This search looked for a crystal among 10 crystals with the rock-salt structure with a Young's modulus of 19.4 GPa, within 3.0 GPa. The Young's modulus was computed one candidate at a time, with PET-OMAD-S in UPET 0.3.1.

For each candidate, the mean nearest-neighbour distance was known from earlier calculations. The values were as follows.

```
candidate  mean nearest-neighbour distance (Å)
ScSb                                     2.901
LaN                                      2.643
ScS                                      2.572
ZnSe                                     2.636
CaSe                                     2.934
CaO                                      2.383
CaS                                      2.817
CuSe                                     2.521
ScP                                      2.623
TlBr                                     3.278
```

Earlier results for crystals with the rock-salt structure showed that those with a larger mean nearest-neighbour distance mostly had a lower Young's modulus, and this was used to guide the choice of candidates.

1. I started with CuSe, which gave 65.4 GPa.
2. To bring the value down, a candidate with a larger mean nearest-neighbour distance was needed. The choice was CaS, at 2.817 Å, and its result was 98.9 GPa.
3. For CaS, the result went the wrong way, against the rule of thumb. The mean nearest-neighbour distance was therefore not the whole story, and the search continued. Because the result was too high, the search turned to a larger mean nearest-neighbour distance. TlBr, with a mean nearest-neighbour distance of 3.278 Å, gave 18.2 GPa.

This matched the target of 19.4 GPa, and the search was stopped.